### Finding the share of Se replaced by S at which CdSe (zinc blende) reaches a target density

We determine at what share of Se replaced by S the density of CdSe (zinc blende) comes to 5.03 g/cm³ within a tolerance of 0.04 g/cm³. The calculations are carried out with PBE in VASP 6.6.1. The setup permits computations at 0, 25, 50, 75 and 100 %, and no further settings are included in the series.

We begin at 100 %, where the calculation yields 4.60 g/cm³. With the first run placed at the outermost setting and its result below the target, every remaining candidate lies on one side. The next step is 50 %, and it gives 5.00 g/cm³. This lies within the tolerance around the target of 5.03 g/cm³, so the search ends here after two runs.